Which of 9 crystals that contain yttrium has an effective electron mass of 0.77 mₑ, within 0.03 mₑ? The effective electron mass is calculated with rSCAN in VASP 6.6.1, one candidate at a time. Before these calculations, all structures had been relaxed with PBE. Below is the band gap of each candidate, taken from earlier calculations.

| candidate | structure | band gap (eV) |
|---|---|---|
| YScInN3 | Cmmm | 0.850 |
| Y2Se2S | P-6m2 | 1.187 |
| LaYGa2O6 | P4/mmm | 3.485 |
| YGaN2 | P3m1 | 1.176 |
| Y3Al2InN6 | P3m1 | 1.533 |
| YSc2In2N5 | R3m | 1.151 |
| YTaN2F2 | P-4m2 | 2.221 |
| YScO3 | P3m1 | 4.027 |
| YAl3O6 | Pm | 4.023 |

Among crystals that contain yttrium, a larger band gap has mostly gone with a larger effective electron mass in earlier results. The search uses this to pick the next candidate. First, Y3Al2InN6 is calculated: 0.21 mₑ. The target lies above this value, so YAl3O6, at a larger band gap of 4.023 eV, is calculated next: 0.75 mₑ. This crystal meets the target of 0.77 mₑ, so the search stops here.